We have 13 crystals of space group Pmc2_1. We want one whose density is 1.38 g/cm³, give or take 0.20 g/cm³. The density comes from PBEsol calculations in Quantum ESPRESSO 7.5, one crystal after another.

We already have the mean atomic mass for all candidates. They are listed here.

| candidate | mean atomic mass (u) |
|---|---|
| CrRuAs2 | 75.7 |
| YGaN2 | 46.7 |
| AlSbN2 | 44.2 |
| GaBPN | 31.4 |
| TiPdSi2 | 52.6 |
| Li2BrCl | 32.3 |
| LiHS | 13.3 |
| Cu2BrCl | 60.6 |
| ScGaN2 | 35.7 |
| AlBPN | 20.7 |
| InBPN | 42.7 |
| PdRuGe2 | 88.2 |
| AlBN2 | 16.5 |

Among crystals of space group Pmc2_1, earlier results link mean atomic mass and density: those with a higher mean atomic mass mostly have a higher density. This helps us pick. We calculate GaBPN first. It gives 4.45 g/cm³. This is too high. So the next crystal should have a lower mean atomic mass. We take LiHS, with mean atomic mass 13.3 u. It gives 1.46 g/cm³. This is the crystal we wanted. It took two runs.